We want a crystal with an ionisation energy of 5.239 eV, within 0.100 eV, from a list of 10 films with (001) faces. Method: PBE, program: VASP 6.6.1, one candidate per run. The crystal structures were relaxed beforehand with PBEsol. Below is the band gap per candidate, as found in earlier calculations.

| candidate | crystal structure | film | band gap (eV) |
|---|---|---|---|
| PdPtSe2S2(001) | P2_1/c | 11.2 Å | 0.244 |
| MgGeO3(001) | C2/c | 10.2 Å | 2.460 |
| Na3SbSe4(001) | I-43m | 14.8 Å | 1.171 |
| ZrO2(001) | P2_1/c | 10.4 Å | 3.589 |
| SnTe(001) | rock salt | 15.7 Å | 0.248 |
| ZrTiO4(001) | I4_1/a | 5.2 Å | 3.230 |
| HfTiO4(001) | P2/c | 5.0 Å | 2.850 |
| Ge(001) | P4_32_12 | 5.3 Å, H-capped | 1.857 |
| RbAuTe(001) | Pmma | 21.6 Å | 0.914 |
| SiGeN2O(001) | P2_1 | 19.2 Å | 2.820 |

Among films with (001) faces, a larger band gap mostly goes with a higher ionisation energy in earlier results. We use that to guide the choice. MgGeO3(001) goes first and gives 6.281 eV. The last result is above the target, so the search moves to a smaller band gap. Ge(001), with 1.857 eV, gives 5.207 eV. So this crystal is the one the search was after. Done after two runs.